Using w2dynamics with PBEsol+DMFT, I looked for the share of Cu replaced by Ag at which the quasiparticle mass enhancement of AlNiCu3 (Cm) came to 1.689, allowing a deviation of 0.040. Before these runs, the structures had already been relaxed with r2SCAN. DMFT describes the paramagnet at 600 K. Runs were possible at 0, 50, 83.3 and 100 % and at no other settings.

Starting at 83.3 %, I got 2.032. The value was above the target, but a single run gave no direction, so I tried 50 % as well. That gave 1.980. Still not far enough, though the direction was right, so I continued to 0 %. That gave 1.666. Since that was close enough to 1.689, no further runs were needed. For exactly 1.689, interpolating between the runs gave a setting of about 3.7 %.